Which of 8 crystals of space group P-1 has a band gap of 0.233 eV, within 0.050 eV? We calculate the band gap with LDA in CP2K, one candidate at a time. A relaxation with PBE precedes these calculations and supplies the structures. The table below lists the mean atomic mass of each candidate, which is already known:

```
candidate      mean atomic mass (u)
NaZnP2HO7                        22
Mn4Al11                          34
YScN2                            40
CaV4CuO12                        28
Sc8AlInN10                       32
MnAlO3                           26
Sc8AlGaN10                       30
Sc8Al2GaInN12                    32
```

Earlier results for crystals of space group P-1 guide the search. In these crystals, the band gap is mostly smaller when the mean atomic mass is higher. We begin with MnAlO3 and obtain 1.163 eV. Too high, so we pick a crystal with a higher mean atomic mass, namely Sc8AlGaN10 at 30 u. It yields 0.256 eV. That matches the target of 0.233 eV, and the search stops after two runs.